The aim is to identify, among 10 crystals that contain antimony, a crystal with a band gap of 0.84 eV within 0.04 eV, calculating the band gap of one candidate after another with LDA in GPAW 26.7.0 with local orbitals. Structural relaxation was done separately, with r2SCAN, prior to the calculations reported here.

The candidates are listed below together with their known mean atomic mass.

\begin{tabular}{lrr}
\hline
candidate & structure & mean atomic mass (u) \\
\hline
SnBiSbTe4 & C2/m & 137.1 \\
AlGa2Sb2As & Imm2 & 80.8 \\
ZnAlSbS & R3m & 61.5 \\
AlSb & wurtzite & 74.4 \\
CaAlSbS & R3m & 55.2 \\
BSb & wurtzite & 66.3 \\
Al2Ga5InSb2P6 & Fmm2 & 59.2 \\
SrZn2Sb2 & P-3m1 & 92.4 \\
InSb & wurtzite & 118.3 \\
GeBiSbTe4 & C2/m & 130.5 \\
\hline
\end{tabular}

For crystals that contain antimony, earlier calculations indicate that where the mean atomic mass is higher, the band gap is mostly smaller. This trend steers the search.

First to be calculated is InSb, which comes out at 0.00 eV. As the result is too low, the search moves to a lower mean atomic mass and takes BSb (66.3 u), which comes out at 0.86 eV. This result lies within the tolerance, and the crystal is the one sought.